The question here is which of 12 crystals of space group I-4m2 has a band gap of 0.98 eV, to within 0.10 eV. I calculated the band gap of the candidates one after another with PBE, using Quantum ESPRESSO 7.5.

Earlier calculations provide the formation energy for each of the candidates. These values are collected in the table below.

| candidate | formation energy (eV/atom) |
|---|---|
| HfVNiSi2 | -0.498 |
| BeHg2Te2Se | -0.189 |
| AlIn2P3 | -0.357 |
| HfGeO4 | -2.442 |
| CdPb4Se5 | -0.419 |
| ZrNiMoSi2 | -0.486 |
| GeSb2S4 | -0.146 |
| Si5Ge | 0.011 |
| Zr2SiSnO8 | -2.643 |
| HfTiSiGeO8 | -2.668 |
| Zn4SnS5 | -0.660 |
| ZrGeO4 | -2.418 |

Within crystals of space group I-4m2, earlier calculations show that the band gap mostly moves against the formation energy, such that a higher formation energy means a smaller band gap. The search followed this trend. I started the search with CdPb4Se5, whose band gap came out as 0.78 eV. This is too low, so I turned to a crystal with a lower formation energy: Zn4SnS5, whose formation energy is -0.660 eV/atom. It gave 1.03 eV. The crystal thus meets the criterion, and the search was complete after two runs.